Calculations with LDA in Quantum ESPRESSO were used to find at which biaxial strain in the (001) plane the in-plane stress of CrN (rock salt) came to −21.947 GPa, within 2.000 GPa. Only -2.4, -1.2, +1.2 and +2.4 % were available as settings for the runs.

The search began at +2.4 %, which gave 15.965 GPa. At this point the result was too high. It is known that more stretching needs more tensile stress, so the search moved to −1.2 %. This gave −10.073 GPa. A linear estimate from the last two runs put the target at about −2.8 %, so the next run was at −2.4 %, the closest setting available. It gave −21.586 GPa. Since this lay within the tolerance, the search was complete.